Calculations with PBEsol in the unnamed code are used to find which of 12 crystals of four elements reaches an effective hole mass of 0.22 mₑ, within 0.04 mₑ. We go through the candidates one by one. The minimum direct gap of each candidate has been calculated before. These results are collected below.

| candidate | minimum direct gap (eV) |
|---|---|
| ZnCdHgS3 (Imm2) | 0.6 |
| NbInPb2O6 (Amm2) | 2.9 |
| CsInMoS4 (F-43m) | 1.2 |
| Zr2Hf2GeO10 (R-3m) | 2.4 |
| YGa2InN4 (P3m1) | 0.8 |
| Ba2TaBiO6 (Fm-3m) | 2.5 |
| Y2TaNbO8 (C2) | 3.9 |
| La2ScInO6 (R-3) | 4.4 |
| NaGa2AgTe4 (I-4) | 0.7 |
| NaLiGa2Se4 (C222_1) | 1.9 |
| CaLa3As3S (P-6m2) | 0.8 |
| SiGeSnN4 (Cm) | 1.1 |

For crystals of four elements, earlier results suggest a pattern. Where the minimum direct gap is larger, the effective hole mass is mostly larger as well. We let this guide the search. The first candidate is Y2TaNbO8, which gives 1.80 mₑ. The value is above the target. We therefore choose ZnCdHgS3, which has a smaller minimum direct gap of 0.6 eV, and obtain 0.21 mₑ. This crystal meets the target of 0.22 mₑ. The search took two runs.